### Locating the biaxial strain in the (001) plane at which TaWMo2P4 (Pmm2) reaches the wanted mean nearest-neighbour distance

We look for the biaxial strain in the (001) plane that gives TaWMo2P4 (Pmm2) a mean nearest-neighbour distance of 2.458 Å, to within 0.002 Å, using r2SCAN in VASP. The only settings we can calculate are -1.6, -0.8, 0, +0.8 and +1.6 %.

We begin with 0 %, which yields 2.467 Å.

The current value is too high. Because stretching a crystal usually moves its atoms apart, the search continues with -0.8 % and gets 2.458 Å. The result falls within the tolerance, and the search ends.